Minimum direct gap as a selection criterion for crystals of three elements

The task is to find, among 14 crystals of three elements, one with a minimum direct gap of 3.108 eV to within 0.100 eV. Candidates are calculated one by one with PBEsol in Quantum ESPRESSO 7.5.

Values of the formation energy from earlier calculations are given for each candidate in the table below.

| candidate | structure | formation energy (eV/atom) |
|---|---|---|
| VInO4 | Cmcm | -2.12 |
| PbPN3 | Amm2 | 0.36 |
| SrCaTe2 | R-3m | -1.69 |
| Pb2TeS | C2/m | -0.43 |
| Si7GeC8 | P3m1 | -0.19 |
| Ti3GeO8 | P2 | -2.78 |
| Ga5As3N2 | C2 | -0.27 |
| SiGeO4 | P321 | -2.25 |
| Cd7Se2S5 | R3m | -0.60 |
| VCu3Te4 | P-43m | -0.17 |
| LiSe2C | P2_1/c | -0.08 |
| GaAl3N4 | Cc | -1.27 |
| Hf2SiN4 | I-42d | -1.54 |
| RbAgS | P4/nmm | -0.61 |

Earlier results for crystals of three elements show that those with a higher formation energy mostly have a smaller minimum direct gap. This guides the choice of candidate.

1. The first calculation, for Ga5As3N2, yields 0.291 eV.
2. The result falls short of the target. The next candidate is therefore VInO4, whose formation energy is lower at -2.12 eV/atom, and it yields 3.126 eV.

The result falls within the tolerance of the target, so this is the crystal being sought.